The question here is at which pressure the mean nearest-neighbour distance of Ba2ZrTiO6 (P4/mmm) reaches 2.151 Å, within 0.001 Å. I answered it with PBEsol calculations in GPAW. Keep in mind that we can run it at 0, 1.5, 3, 4.5 and 6 GPa, and at no other setting.

The first run was at 0 GPa, with a result of 2.173 Å. Up to now the value is too high. It is known that pressure usually brings the atoms closer together. Following that, the search moves on to 1.5 GPa, where the result is 2.167 Å. A linear estimate from the last two runs gives about 5.5 GPa. The next run was therefore at 6 GPa, the nearest available setting, with a result of 2.151 Å. This result is close enough to 2.151 Å, so no further runs are needed. The search took three runs in total.